# Search over pressure for a target density of WMoO6 (P4/nmm)

This search looks for the pressure at which WMoO6 (P4/nmm) reaches a density of 5.68 g/cm³, within 0.02 g/cm³. I ran the calculations with r2SCAN in VASP. My runs are restricted to a fixed set of settings, namely 0, 2.5, 5 and 10 GPa.

I began with a run at 0 GPa, which gave 5.54 g/cm³. The value so far is too low. Since pressure raises the density, I moved to 5 GPa, which gave 5.73 g/cm³.

With the target between 0 GPa and 5 GPa, the next run was at 2.5 GPa. The result was 5.64 g/cm³. This search stops without a setting that meets the tolerance. The target of 5.68 g/cm³ falls between the results of the adjacent settings 2.5 GPa and 5 GPa, and neither is close enough. The best available is 2.5 GPa, which gave 5.64 g/cm³. A linear estimate between them places the target at about 3.6 GPa.